This search looks for the biaxial strain in the (010) plane giving SiGeP2O (P2_1) a minimum direct gap of 1.855 eV, with a tolerance of 0.006 eV. Each run is an r2SCAN calculation in GPAW. Worth bearing in mind that runs are limited to 0, +0.5, +1 and +1.5 %.

First run at 0 %: 1.724 eV. As the opening run used the end-most setting and the result was too low, the search can only go one way from here. +0.5 % gave 1.771 eV.

Drawing a straight line through the last two points puts the target near +1.39 %. We run the nearest available setting, +1.5 %, and get 1.853 eV. That is within the tolerance of the target, so the search stops here after three runs.

Table of runs below, listed in the order they were carried out.

\begin{tabular}{lr}
\hline
strain (\%) & minimum direct gap (eV) \\
\hline
0 & 1.724 \\
0.5 & 1.771 \\
1.5 & 1.853 \\
\hline
\end{tabular}